**A search among aluminium vacancies for a given defect formation energy: progress report**

We are looking for a crystal among 10 aluminium vacancies whose defect formation energy is 3.9 eV, to within 0.3 eV. Each candidate is calculated with r2SCAN+rVV10 in the unnamed plane-wave code, one after the other. Earlier calculations already give the outward shift of the neighbours for every candidate. These values are collected here.

| candidate | crystal structure | defect | mean outward shift of neighbours (Å) |
|---|---|---|---|
| AlInP2 | Pmc2_1 | Al vacancy, cell of 31 atoms | -0.172 |
| GaAlP2 | R3m | Al vacancy, cell of 27 atoms | 0.002 |
| TiNbAl6 | C2/m | Al vacancy (next to 8 Al, 3 Nb and 1 Ti), cell of 23 atoms | -0.039 |
| TiAl6Mo | C2/m | Al vacancy (next to 8 Al, 2 Mo and 2 Ti), cell of 23 atoms | -0.020 |
| Al3GaIn2As6 | C2/m | Al vacancy (site 2 of 2), cell of 35 atoms | -0.103 |
| Al4CoIr2 | R-3m | Al vacancy (11-fold site), cell of 27 atoms | -0.011 |
| Sc2AlGaO6 | R3 | Al vacancy, cell of 39 atoms | 0.210 |
| Al5Co4Pt | P4/mmm | Al vacancy (site 1 of 3), cell of 39 atoms | -0.045 |
| Al5Mo | R-3c | Al vacancy (next to 9 Al and 3 Mo), cell of 47 atoms | -0.044 |
| La2AlFeO6 | R-3 | Al vacancy, cell of 39 atoms | 0.177 |

Among aluminium vacancies, a larger outward shift of the neighbours has mostly gone together with a higher defect formation energy in earlier results. That trend helps decide which candidate to try next. The search begins with the Al vacancy in TiNbAl6, with a defect formation energy of 3.1 eV. Too low. We therefore moved to a larger outward shift of the neighbours and took the Al vacancy in Al4CoIr2, with -0.011 Å. It yields 3.9 eV. This is within the tolerance, so this crystal is the one sought.